Biaxial strain in the (001) plane needed for a chosen in-plane stress in SiO2 (rutile)

Which biaxial strain in the (001) plane brings the in-plane stress of SiO2 (rutile) to -12.589 GPa within 1.000 GPa? Runs with BKS in LAMMPS answer this. The search is limited to -1.5, -0.75, +0.75 and +1.5 %. Runs at other settings are not possible.

Starting at +1.5 % yields 10.099 GPa.

So far the result is too high. We know that more stretching needs more tensile stress. This points to +0.75 %, which gives 5.304 GPa.

The linear estimate is about -2.05 %. We use -1.5 %, the nearest setting, and obtain -11.996 GPa.

That is close enough to -12.589 GPa. The search stops after three runs.